Which strain along [010] under uniaxial stress brings the transverse strain of MgZn2O3 (Cm) to 0.44 %, within 0.08 %? Rigid-ion Morse calculations in LAMMPS are made at several settings to find out. Runs are available only at -2, -1, +1 and +2 %.

At +1 %, the first result is -0.42 %. So far the value was too low. The next setting, -2 %, lies on the side indicated by the fact that a crystal that is stretched in one direction usually shrinks across it. Its result was 0.81 %.

By a straight line through the two latest values, the target lies at about -1.1 %. At -1 %, the nearest setting, the result is 0.42 %. The target of 0.44 % is met within the tolerance, and the search is complete.